The question here is which of 8 crystals that contain cadmium has a minimum direct gap of 1.698 eV, within 0.100 eV. We calculate the minimum direct gap one candidate at a time with PBE0@PBE in GPAW 26.7.0. The geometry of each crystal comes from an earlier relaxation with PBE. To guide the choice we have the mean atomic mass for all candidates, as listed here.

| candidate | structure | mean atomic mass (u) |
|---|---|---|
| Al2CdS4 | spinel | 42.1 |
| Al6Cd4SO12 | I-43m | 36.3 |
| Tl2CdSnTe4 | I-42m | 143.8 |
| BeCd2Se2S | Imm2 | 70.6 |
| Cd4Te3Se | P3m1 | 113.9 |
| Mg3CdS4 | P3m1 | 39.2 |
| Mg2CdO3 | P3m1 | 34.8 |
| Cd4SeS3 | Cm | 78.1 |

Earlier results give a useful rule for crystals that contain cadmium: where the mean atomic mass is higher, the minimum direct gap is mostly smaller. We let this guide the choice.

Starting with Al2CdS4, the minimum direct gap is 4.184 eV. Too high. Cd4Te3Se, whose mean atomic mass is 113.9 u, is higher in mean atomic mass and gives 1.675 eV. This is the crystal we were looking for, so the search ends here.